### Searching crystals that contain sodium for a wanted band gap

Among 12 crystals that contain sodium, we look for a band gap of 3.28 eV. A deviation of up to 0.10 eV is accepted. Candidates are calculated one by one with PBEsol, using GPAW.

The table lists the formation energy for each candidate. These values come from earlier calculations.

| candidate | formation energy (eV/atom) |
|---|---|
| NaZn2 (P6/mmm) | 0.097 |
| NaAg2BiTe4 (I-42m) | -0.092 |
| Na2ZnSe2 (Ibam) | -0.912 |
| NaAg3S2 (Ibam) | -0.302 |
| RbK3Na4Se4 (P-43m) | -1.004 |
| Na2InH4BrO4 (P4/nmm) | -1.364 |
| RbNaSeO4 (P-3m1) | -1.371 |
| KNaLi2Te2 (Pccm) | -1.015 |
| NaLi7Se4 (P-43m) | -1.199 |
| NaLiGe2 (Imm2) | 0.102 |
| Na2S (P6_3/mmc) | -0.992 |
| NaIF2 (R-3m) | -1.709 |

We use a trend from earlier results. In crystals that contain sodium, the band gap is mostly smaller when the formation energy is higher.

We start with RbNaSeO4. The result is 3.63 eV. Too high. We move to a higher formation energy and pick NaLi7Se4, whose formation energy is -1.199 eV/atom. This gives 2.92 eV. A straight line through the last two results puts the target at a formation energy of about -1.286 eV/atom. Of the remaining candidates, Na2InH4BrO4 comes nearest (-1.364 eV/atom). It gives 3.33 eV. That matches the target. The search stops here.